The question is at which share of Mg replaced by Ag the volume per atom of LaMg3 (Fm-3m) reaches 26.0 Å³, within 0.2 Å³. It is answered by calculations with PET-OMAD-S in UPET. At settings other than 0, 33.3, 66.7 and 100 %, no runs could be done.

The search begins at 33.3 %, where the result is 23.6 Å³. This value is too low. Since a single run does not indicate in which direction to proceed, a second run is made at 66.7 %. It gives 23.3 Å³.

The result moved away from the target. A run on the other side, at 0 %, yields 26.0 Å³. Since this value satisfies the tolerance, the search terminates after three runs.